**Ca4SbPO (I4mm): control of the minimum direct gap by variation of the biaxial strain in the (001) plane**

The biaxial strain in the (001) plane at which the minimum direct gap of Ca4SbPO (I4mm) reaches 1.28 eV, within 0.01 eV, is determined from calculations with PBEsol in Quantum ESPRESSO 7.5. Runs are possible at -0.8, 0, +0.8 and +1.6 % only, and no other settings were considered.

Starting at 0 %, the calculation yields 1.23 eV. A second run is required because the first value lies below the target and a single point does not indicate the direction. At +0.8 %, 1.25 eV is obtained. The last two runs define a straight line that meets the target near +2.00 %. The closest setting that can be used is +1.6 %, which gives 1.28 eV. Since the deviation from 1.28 eV is within the tolerance, this setting was accepted and the search was terminated after three runs.